# Screening crystals of space group Aem2 that contain selenium for a given band gap

Search over 11 crystals of space group Aem2 that contain selenium for a band gap of 0.20 eV, to within 0.05 eV. Calculations: PBEsol in Quantum ESPRESSO 7.5, one crystal at a time. Earlier calculations already give the formation energy of every candidate. Listed below.

| candidate | formation energy (eV/atom) |
|---|---|
| Ga2CdSe4 | −0.5681 |
| GaCuSiSe4 | −0.3979 |
| CaIn2Se4 | −0.8519 |
| ZnIn2Se4 | −0.5506 |
| GaInHgSe4 | −0.4416 |
| Hg4Te2SeS | −0.1409 |
| Mg4Te2SeS | −1.0509 |
| In2HgSe4 | −0.4219 |
| CdAg2GeSe4 | −0.2540 |
| ZnGa2Se4 | −0.6035 |
| In2CdSe4 | −0.5234 |

For crystals of space group Aem2 that contain selenium, a higher formation energy has mostly gone with a smaller band gap in earlier results. This guides the choice here.

1. Started with CaIn2Se4. Its band gap comes out at 1.32 eV.
2. The value is too high, so the next pick has a higher formation energy. In2HgSe4, with −0.4219 eV/atom, gives 0.23 eV.

This is the crystal sought (target 0.20 eV). Search stopped after two runs.